# Finding the biaxial strain in the (001) plane that gives Zr2VRu3Si3 (Amm2) the wanted mean nearest-neighbour distance

We want the biaxial strain in the (001) plane at which Zr2VRu3Si3 (Amm2) has a mean nearest-neighbour distance of 2.513 Å, within 0.001 Å. The calculations for this are done with PBEsol in GPAW. We can only run the calculations at the following settings: -1, 0, +1 and +2 %. Values in between are not available.

The first run, at -1 %, gives 2.501 Å. So far the value is too low. Here some physics helps: stretching a crystal usually moves its atoms apart. Following that, we try 0 % and get 2.507 Å. The linear estimate from the last two runs is about +1.0 %. The closest setting we can use is +1 %, which gives 2.513 Å. This falls within the tolerance, so the search is finished.